Among 12 crystals of space group Pm, one with a longitudinal speed of sound of 6.824 km/s (tolerance 0.200 km/s) is sought. Each candidate is calculated separately, PET-MAD-S 1.6 in UPET. Each candidate's mean atomic mass is known in advance, as follows:

```
candidate,mean atomic mass (u)
Hf3Pt4Si,167.98
Si2Ge3SnN8,36.06
ZnHg3Te2Se2,135.04
Sc6AlIn3N10,39.06
Pd2Te2SeS,96.51
Ga6Sb3As2P,80.37
Cu2AgSn,88.42
Al3GaSb2As2,68.00
Mg4Te2SeS,57.93
Si10GeSn,39.35
Si3CN4,19.04
Al5Ga3Sb4As4,70.68
```

The choice of candidates follows a trend seen earlier for crystals of space group Pm. Those with a higher mean atomic mass mostly have a lower longitudinal speed of sound. The first candidate is ZnHg3Te2Se2. Its longitudinal speed of sound comes out as 2.942 km/s. Too low, so a crystal with a lower mean atomic mass is next: Mg4Te2SeS (mean atomic mass 57.93 u). It gives 4.325 km/s. Below target. Next is Si3CN4, with a lower mean atomic mass of 19.04 u: 9.683 km/s. Linear estimate: target near mean atomic mass 39.79 u. Si10GeSn, at 39.35 u, is closest among those left and gives 6.938 km/s. This crystal meets the target within the tolerance. The search stops here.